Which of 10 crystals of space group I-4m2 has a band gap of 1.105 eV, within 0.050 eV? To find out, the band gap is calculated with PBEsol in FLEUR, one candidate at a time. The structures themselves come from an earlier relaxation with r2SCAN.

For each candidate, the table below gives its mean atomic mass, which is known beforehand.

```
candidate,mean atomic mass (u)
SrMnCuAs2,71.2
In3AsP2,80.2
Al3SbAs2,58.8
Li2MgZrO4,24.2
YScIn2N4,52.4
Hg5TeSe4,144.6
Cd5TeSe4,100.6
SrCuPdGe2,80.6
Ge5Pb,95.1
MgGaCu2,55.3
```

Among crystals of space group I-4m2, a higher mean atomic mass has mostly gone with a smaller band gap in earlier results, and the search uses this to pick candidates.

We begin with Ge5Pb. Its band gap comes out as 0.000 eV. The value is below the target, so the next choice is Al3SbAs2, with a lower mean atomic mass of 58.8 u, and it gives 1.096 eV. The value lies within the tolerance, which makes this crystal the answer to the search.